The task is to find which of 13 crystals that contain aluminium has a band gap of 1.09 eV, within 0.06 eV. The band gap is calculated for one candidate at a time with LDA in PySCF 2.15.1. These calculations start from structures relaxed with another method, r2SCAN.

Already known for every candidate is the mean atomic mass, listed here:

| candidate | mean atomic mass (u) |
|---|---|
| AlIn2Sb2As (P3m1) | 95.84 |
| Al2InAsP2 (Cm) | 50.94 |
| Nb4AlC3 (P6_3/mmc) | 54.33 |
| LiAlS2 (P6_3/mmc) | 24.51 |
| Al3InP4 (I-42m) | 39.96 |
| AlIn3As4 (Cm) | 83.89 |
| SrAl2Bi2 (P6_3/mmc) | 111.91 |
| AlGaAg2S4 (I-4) | 55.09 |
| AlIn3As4 (Amm2) | 83.89 |
| Al2In4Sb3N3 (P3m1) | 76.71 |
| AlMo4C3 (P6_3/mmc) | 55.85 |
| AlGaTlP3 (P3m1) | 65.67 |
| Al2AgAuO4 (P-6m2) | 52.85 |

The choice of candidate follows a trend from earlier results for crystals that contain aluminium: where the mean atomic mass is higher, the band gap is mostly smaller.

For Nb4AlC3, the first candidate, the result is 0.00 eV. The result lies below the target. Next is LiAlS2, whose mean atomic mass of 24.51 u is lower, and the calculation gives 1.81 eV. Drawing a straight line through the last two results places the target near a mean atomic mass of 36.37 u. Next is Al3InP4 (39.96 u), which gives 1.62 eV. To lower the result, the search moves to a higher mean atomic mass, choosing Al2AgAuO4 (52.85 u). Its result is 0.46 eV. The last two results define a straight line that meets the target at a mean atomic mass of about 45.85 u. The nearest remaining candidate, Al2InAsP2 at 50.94 u, yields 1.48 eV. The search ends without a match. Based on the results so far and the rule that guided the search, the wanted crystal should have a mean atomic mass between 50.94 u and 52.85 u, but none of the untried candidates falls in this range. The closest result came from Al2InAsP2, with 1.48 eV.